**Searching among films that contain magnesium for a chosen work function**

Here, 11 films that contain magnesium are candidates for a work function of 3.5 eV, with a tolerance of 0.1 eV. Their work functions are calculated singly with PBE, run in VASP 6.6.1, until one fits.

Previous calculations have established the mean nearest-neighbour distance of all the candidates, which are summarised in the table below.

```
candidate        crystal structure                     film  mean nearest-neighbour distance (Å)
Mg4SiGe(11-20)                R-3m                    6.8 Å                               2.7272
Mg5In(10-10)                 P-62m                   19.2 Å                               3.1446
MgAg2(110)                    C2/m                    5.9 Å                               2.8014
LiMg2(10-10)                   R32                    4.7 Å                               2.9474
Mg6CdPb(0001)                    –  10 Å, Pb at the surface                               3.1181
Ca2LiMg(110)               Heusler                    5.6 Å                               3.2633
Mg6CdPd(0001)                    –  10 Å, Pd at the surface                               2.9186
Na2MgPb(10-10)            P6_3/mmc                   17.8 Å                               3.1187
MgZr2TiBi2(100)               Immm                    6.3 Å                               2.9275
Li2MgCd(110)               Heusler                    9.5 Å                               2.9134
Mg5CdO6(100)                  C2/m                    4.6 Å                               2.0353
```

Previous results for films that contain magnesium reveal that the mean nearest-neighbour distance and the work function tend to move in opposite directions, those with a larger mean nearest-neighbour distance mostly having a smaller work function. This helps to narrow the search.

1. For LiMg2(10-10), the first crystal examined, the result is 3.3 eV.
2. Since the value is too low, the next candidate should have a smaller mean nearest-neighbour distance. MgAg2(110), with 2.8014 Å, gives 3.9 eV.
3. The target should lie near a mean nearest-neighbour distance of 2.8987 Å, by a straight line through the last two results. Li2MgCd(110) has 2.9134 Å, the nearest value left. The calculation gives 3.5 eV.

The search is complete: Li2MgCd(110) gives 3.5 eV, close enough to 3.5 eV. In total, three runs were needed.